Which of 12 crystals of three elements has an effective hole mass of 1.698 mₑ, within 0.060 mₑ? Candidates are calculated one by one with r2SCAN in the unnamed plane-wave code. Structures come from an earlier relaxation with rVV10.

Candidates and their minimum direct gap, from earlier calculations:

| candidate | minimum direct gap (eV) |
|---|---|
| WMoO6 (Pmc2_1) | 2.7 |
| Y2Ge2Te5 (P-3m1) | 1.0 |
| GeSnS2 (Pmn2_1) | 1.4 |
| AlB3P4 (Amm2) | 0.9 |
| W3MoSe8 (Imm2) | 1.3 |
| GeSn3O4 (P4mm) | 1.9 |
| B2PN (C2/m) | 1.5 |
| GeSnF4 (P2_1) | 4.6 |
| CrMoO6 (P2_1/m) | 1.9 |
| W2SeS3 (P3m1) | 1.4 |
| GaSBr (Pmmn) | 1.8 |
| In2Ge2O5 (P-3m1) | 0.6 |

The choice rests on earlier results for crystals of three elements. There, the effective hole mass is mostly larger where the minimum direct gap is larger.

To begin, GeSn3O4 was calculated. It gives 1.326 mₑ. Below target, so WMoO6 is chosen for its larger minimum direct gap of 2.7 eV. It yields 1.725 mₑ. This is the crystal that was looked for.